The aim is to find, among 11 crystals that contain copper, one with a density of 9.71 g/cm³, within 0.30 g/cm³. Candidates are calculated one after the other with WC in SIESTA.

The following table gives the mean atomic mass of each candidate, known before the search.

```json
[
  {"candidate": "InCu2Ag", "structure": "F-43m", "mean atomic mass (u)": 87},
  {"candidate": "TaCu3S4", "structure": "P-43m", "mean atomic mass (u)": 62},
  {"candidate": "BaGaCuP2", "structure": "I-4m2", "mean atomic mass (u)": 67},
  {"candidate": "HfZnCu2", "structure": "Heusler", "mean atomic mass (u)": 93},
  {"candidate": "NiCu", "structure": "P4/nmm", "mean atomic mass (u)": 61},
  {"candidate": "InCu", "structure": "R-3m", "mean atomic mass (u)": 89},
  {"candidate": "Cu3Au", "structure": "P-6m2", "mean atomic mass (u)": 97},
  {"candidate": "CoCu3", "structure": "Imm2", "mean atomic mass (u)": 62},
  {"candidate": "YCuO2", "structure": "R-3m", "mean atomic mass (u)": 46},
  {"candidate": "Cu7Ag2Sn2Bi", "structure": "P3m1", "mean atomic mass (u)": 92},
  {"candidate": "Cu5W", "structure": "P6_322", "mean atomic mass (u)": 84}
]
```

The search is guided by earlier results for crystals that contain copper, in which a higher mean atomic mass mostly came with a higher density.

For NiCu, the first candidate, the density is 9.38 g/cm³. The result falls short of the target. Next comes TaCu3S4, whose mean atomic mass is higher at 62 u. Result: 5.08 g/cm³. The result for TaCu3S4 moved away from the target, against the rule of thumb. The mean atomic mass alone does not decide the outcome. The search continues. Since the value is below the target, the search moves to a higher mean atomic mass. HfZnCu2, at 93 u, yields 11.03 g/cm³. The last two results define a straight line that reaches the target at a mean atomic mass of about 86 u. The next candidate, InCu2Ag (87 u), gives 9.47 g/cm³. With this result inside the tolerance, the crystal is identified and the search is complete after four runs.